# Finding the pressure that gives BaZnF4 (R-3m) a chosen band gap

For BaZnF4 (R-3m), a band gap of 7.0 eV is targeted, with a tolerance of 0.1 eV. The pressure is varied, and each setting is calculated with HSE06@PBE in GPAW 26.7.0. Before these calculations, all structures were relaxed with PBEsol. The available runs cover the settings 0, 5, 10 and 15 GPa. No other setting can be run.

The search begins at 0 GPa, which gives 5.9 eV. The first run was made at an extreme setting. Its result was too low. This left only the settings on one side as candidates. The next choice was 10 GPa, which gave 6.4 eV. A larger step in the same direction is needed. The run at 15 GPa gives 7.0 eV. With this result, the target of 7.0 eV is met within the tolerance. The search is complete.